The task is to find the number of layers that brings the minimum direct gap of MoTe2 (P6_3/mmc) to 1.088 eV, within 0.004 eV. Calculations with rev-vdW-DF2 in Quantum ESPRESSO answer it. At present the workflow accepts just the settings 1, 2, 3 and 4 layers.

We start at 1 layer and get 1.135 eV. At the outermost setting the first run gives a value that is too high. The remaining candidates all lie on one side, and the next run, with 3 layers, gives 1.068 eV. With the target bracketed by 1 layer and 3 layers, we choose 2 layers next and obtain 1.087 eV. This lies within the tolerance, and the search closes after three runs.